We search 12 crystals that contain titanium for one with a formation energy of -1.516 eV/atom, within 0.100 eV/atom, computing candidates one by one with r2SCAN in GPAW 26.7.0.

For each candidate, the mean nearest-neighbour distance from earlier calculations is as follows.

| candidate | mean nearest-neighbour distance (Å) |
|---|---|
| ZrTiSn2O6 (P4mm) | 2.015 |
| TiW (R3) | 2.590 |
| HfTiMo2Si4 (Pmm2) | 2.573 |
| TiSi2 (Fddd) | 2.533 |
| TiMo (Cmme) | 2.671 |
| TiNbMo2Si4 (Pmm2) | 2.598 |
| TiMo (Cmmm) | 2.663 |
| TiSiO4 (I-4) | 1.656 |
| Ti4AlInN2 (P-3m1) | 2.291 |
| CaTiPb2O6 (P4mm) | 2.065 |
| HfTiTaN3 (P-3m1) | 2.187 |
| ScTi2AuO6 (I-42m) | 2.042 |

The choice is guided by earlier results for crystals that contain titanium: where the mean nearest-neighbour distance is larger, the formation energy is mostly higher as well.

A first run on TiW yields 0.067 eV/atom.

With the result too high, we turn to CaTiPb2O6, which has a smaller mean nearest-neighbour distance (2.065 Å). Result: -2.172 eV/atom.

A straight line through the last two results puts the target at a mean nearest-neighbour distance of about 2.219 Å. Of the candidates left, HfTiTaN3 comes nearest with 2.187 Å, and it gives -1.583 eV/atom.

With this result, the crystal that was looked for is found after three runs.